Which of the crystals that contain nitrogen has the desired band gap?

Which of 10 crystals that contain nitrogen has a band gap of 2.052 eV, within 0.200 eV? The band gap is calculated with HSE06 in VASP 6.6.1, one candidate at a time. The atomic positions and cell shapes come from a prior relaxation at the PBEsol level. Each candidate's mean atomic mass is known from the outset and appears in the table below.

| candidate | structure | mean atomic mass (u) |
|---|---|---|
| Hf3CrN4 | Pm-3m | 80 |
| ZrGe2N4 | R3m | 42 |
| ScN | NiAs type | 29 |
| Co3N | P6_322 | 48 |
| Si3Ge3N8 | R-3m | 30 |
| YScAlInN4 | Pmm2 | 41 |
| Si3N4 | I-43d | 20 |
| ScB3N4 | P-43m | 17 |
| Bi4INO4 | C2/m | 104 |
| AlN | rock salt | 20 |

Previous results for crystals that contain nitrogen reveal that the mean atomic mass and the band gap tend to move in opposite directions, those with a higher mean atomic mass mostly having a smaller band gap. This helps to narrow the search.

The first candidate is Hf3CrN4, whose band gap comes out as 0.000 eV.

The last result lies below the target, which points to a crystal with a lower mean atomic mass. Co3N, at 48 u, produces 0.000 eV.

Too low, then. Moving to a lower mean atomic mass leads to AlN (20 u), for which the calculation returns 5.954 eV.

A linear estimate from the last two results gives a mean atomic mass of about 38 u. YScAlInN4 is nearest among those left. Its mean atomic mass is 41 u, and it gives 2.369 eV.

Linear estimation gives a mean atomic mass of about 43 u for the target. Among the candidates left, ZrGe2N4 lies nearest at 42 u, and its result is 2.108 eV.

This crystal fulfils the requirement, and no further candidates need to be examined.